### Searching crystals of space group Pm that contain nitrogen for a target band gap

The aim is to find, among 12 crystals of space group Pm that contain nitrogen, one whose band gap is 1.30 eV within 0.10 eV. Candidates are done one at a time, with r2SCAN in VASP. The structures were not relaxed with the method used here. They were relaxed with PBEsol first. The mean atomic mass of each candidate is already known:

\begin{tabular}{lr}
\hline
candidate & mean atomic mass (u) \\
\hline
Hf3Ti2CrN6 & 63.94 \\
AlIn2PN2 & 52.60 \\
Al2GaBN4 & 23.82 \\
HfSi4GeN8 & 33.97 \\
Zr2NbCN2 & 52.56 \\
Si3GeSn2N8 & 36.17 \\
Hf3Ti2MoN6 & 67.60 \\
Y3Sc2B3N8 & 31.32 \\
MgZn2Al2Si3N8 & 25.33 \\
Al2InSbN4 & 43.32 \\
Ga2InBN4 & 40.14 \\
Hf3Ti2WN6 & 74.92 \\
\hline
\end{tabular}

In crystals of space group Pm that contain nitrogen, mean atomic mass and band gap mostly move in opposite directions, according to earlier results. So a higher mean atomic mass points to a smaller band gap. This guides the choice. The search starts with Hf3Ti2WN6. The result is 0.00 eV. That is too low. The next candidate has a lower mean atomic mass. It is AlIn2PN2, at 52.60 u, and it gives 0.00 eV. The value is too low. So the next pick is HfSi4GeN8, whose mean atomic mass is lower, at 33.97 u. It gives 3.26 eV. The linear estimate from the last two results is a mean atomic mass of about 45.17 u. Among the remaining candidates, Al2InSbN4 is nearest, with 43.32 u. The result is 0.45 eV. By a straight line through the last two results, the target lies near a mean atomic mass of 40.49 u. Ga2InBN4 comes closest among the rest (40.14 u) and gives 1.67 eV. The search ends without a match. The results so far and the rule behind the search put the wanted mean atomic mass between 40.14 u and 43.32 u. No untried candidate falls in that range. The closest result was for Ga2InBN4, at 1.67 eV.